The aim is the strain along [110] under uniaxial stress that brings the minimum direct gap of InP (zinc blende) to 1.064 eV, within 0.010 eV. Calculations with GLLB-SC in GPAW answer this. The structures had been relaxed with PBE before these calculations. Runs exist for -3, -2, -1 and 0 % and for no other setting.

The first run, at 0 %, gives 1.169 eV.
The first run, at the limit of the available settings, gave too high a value. Only the settings on one side are left, and -1 % is tried next: 1.135 eV.
A straight line through the last two runs reaches the target at about -3.1 %. The nearest available setting, -3 %, gives 1.035 eV.
A linear estimate from the last two runs puts the target at about -2.4 %. The nearest setting available is -2 %, which gives 1.090 eV.
Between the neighbouring settings -3 % and -2 % the result passes the target of 1.064 eV, yet neither run is within tolerance. The nearest result is 1.090 eV, from -2 %. Interpolating linearly gives about -2.5 % for the target.